### Searching among crystals of space group Immm for a given Debye temperature

Which of 10 crystals of space group Immm has a Debye temperature of 462.91 K, within 20.00 K? The Debye temperature is calculated with PET-OMat-S in UPET, one candidate at a time. For each candidate, the volume per atom is known from earlier calculations:

```
candidate     volume per atom (Å³)
Zr3CN2                       12.45
VPt2                         14.70
Hf3CN2                       11.97
Ti3CN2                        9.81
Zr3Ti4N7                     10.78
AlRu3                        13.75
Ti5CN4                        9.73
Mg3NiC4                      10.78
Co2NiPd2Si10                 14.14
YSc2N3                       12.63
```

The choice is guided by earlier results for crystals of space group Immm: where the volume per atom is larger, values of Debye temperature are mostly lower. The first candidate is Co2NiPd2Si10, with a Debye temperature of 346.59 K. That is too low, so a crystal with a smaller volume per atom comes next: YSc2N3, with 12.63 Å³. It gives 741.73 K. By a straight line through the last two points, the target lies at a volume per atom near 13.70 Å³. The closest candidate left, AlRu3 at 13.75 Å³, yields 470.96 K. This crystal is the one looked for, found after three runs.